### Which of the crystals that contain boron has the wanted minimum direct gap

Candidates: 13 crystals that contain boron. Wanted: a minimum direct gap of 0.4 eV, tolerance 0.1 eV. The minimum direct gap is computed candidate by candidate with PBE+D3(BJ) in VASP. The following table gives the formation energy of each candidate. All values come from earlier calculations.

```
candidate  structure  formation energy (eV/atom)
InB6N7          Fmm2                       -0.85
InBAsN         P-6m2                        0.51
AlB2N3            Cm                       -0.91
Al2B4P3N3       Amm2                       -0.27
AlB7N8          Fmm2                       -1.07
Ga2B4P3N3       Amm2                       -0.06
Al2GaBN4        Amm2                       -0.50
B2PN            C2/m                       -0.25
AlB3N4         P-43m                       -1.06
AlB2N3          Amm2                       -0.71
GaBPN            R3m                       -0.49
BNO2            Pmm2                       -0.72
AlB5As6        P-62m                        0.48
```

The search relies on earlier results for crystals that contain boron. In these, the minimum direct gap is mostly smaller where the formation energy is higher. The search starts with Al2B4P3N3, which gives 1.3 eV. Too high. So the next pick has a higher formation energy. Ga2B4P3N3, with -0.06 eV/atom, gives 1.2 eV. That is too high. Next comes a crystal with a higher formation energy: AlB5As6, at 0.48 eV/atom. It gives 0.5 eV. This is the crystal that was looked for. The search ends here.